To find the strain along [100] under uniaxial stress giving HfTi5CN5 (Cm) a mean nearest-neighbour distance of 2.106 Å (tolerance 0.001 Å), a series of PET-MAD-S 1.6 calculations was carried out in UPET. Calculations are available only at -1, -0.5, 0, +0.5 and +1 %.

Starting at 0 %, the result is 2.109 Å.

At this stage the result is too high. It is known that stretching a crystal usually moves its atoms apart, so the search moved to −0.5 %, which gave 2.104 Å.

The search stops here with no setting inside the tolerance. Between the neighbouring settings −0.5 % and 0 % the result passes 2.106 Å, and a straight line through the two results reaches it at roughly −0.30 %. The closest actual result is that of −0.5 %, 2.104 Å.